# Which of the sheets that contain indium has the wanted in-plane Young's modulus

Goal: among 10 sheets that contain indium, find one whose in-plane Young's modulus is 36.54 N/m within 3.00 N/m. Calculations use PBE in GPAW 26.7.0, one crystal at a time. Here is the mean nearest-neighbour distance of each candidate, taken from earlier calculations.

| candidate | mean nearest-neighbour distance (Å) |
|---|---|
| GaInS3 | 2.3894 |
| InTe | 2.8440 |
| InSe | 2.6751 |
| InCl | 2.8520 |
| InCuSe2 | 2.6346 |
| GaInSe3 | 2.5267 |
| InI | 3.2392 |
| In2S3 | 2.5983 |
| InBr | 3.0230 |
| GaInSeS | 2.5305 |

Earlier results for sheets that contain indium show that a larger mean nearest-neighbour distance mostly goes with a lower in-plane Young's modulus. This guides the choice.

1. The first candidate is GaInS3. Its in-plane Young's modulus comes out as 80.89 N/m.
2. Too high. Next is InTe, whose mean nearest-neighbour distance is larger, at 2.8440 Å. The result is 39.89 N/m.
3. A line through the last two points suggests a mean nearest-neighbour distance of roughly 2.8811 Å. Among those left, InCl is closest at 2.8520 Å and gives 11.01 N/m.

The search ends without a match. The results so far and the search rule point to a mean nearest-neighbour distance between 2.8440 Å and 2.8520 Å. No untried candidate lies in that range. The closest result was for InTe, at 39.89 N/m.